# Finding the biaxial strain in the (0001) plane that gives SiGe (P-6m2) a set volume per atom

The question is which biaxial strain in the (0001) plane brings the volume per atom of SiGe (P-6m2) to 21.9 Å³, within 0.1 Å³. Each run uses LDA in CP2K. Runs can be made at 0, +1.2, +2.4 and +3.6 % and at no other settings.

At 0 %, the result is 20.6 Å³. Because stretching a crystal usually gives it more volume, a value that is too low points to +1.2 %. That setting gives 21.0 Å³.

A linear estimate from the last two runs puts the target near +3.9 %. The closest setting, +3.6 %, yields 21.9 Å³. The result lies within tolerance, and the search is complete after three runs.